The Poisson's ratio of Ga6As5P (Cm) should come to 0.3108, within 0.0004. The share of Ga replaced by In that achieves this is sought with SevenNet-0 in SevenNet 0.13.0. At 16.7, 50, 83.3 and 100 % a run is possible, and at no other setting.

Starting at 83.3 % yields 0.3121.

The value exceeds the target. To find the direction, a second run is made at 16.7 %. Result: 0.3088.

From the last two runs, a linear estimate gives roughly 57 %. 50 % is the nearest setting on offer, and it yields 0.3109.

This lies within the tolerance. Done in three runs.